In this example we wanted to know at which share of N replaced by C the density of HfWN2 (P-6m2) reached 14.955 g/cm³, within 0.050 g/cm³. We answered this with LDA calculations in the unnamed plane-wave code. We restricted ourselves to 0, 33.3, 50, 83.3 and 100 %, because no calculations could be carried out at any other setting.

Our first run was at 100 %. It gave 14.402 g/cm³. We had started at one end of the range, and the result there was already too low. Because no setting lay further out on that side, the search could only continue in the other direction. The next run used 83.3 % and returned 14.594 g/cm³.

A linear estimate from the last two runs put the target near 52 %. We used 50 %, the closest setting we could take, and obtained 14.943 g/cm³. Since this was close enough to the target of 14.955 g/cm³, no further runs were needed.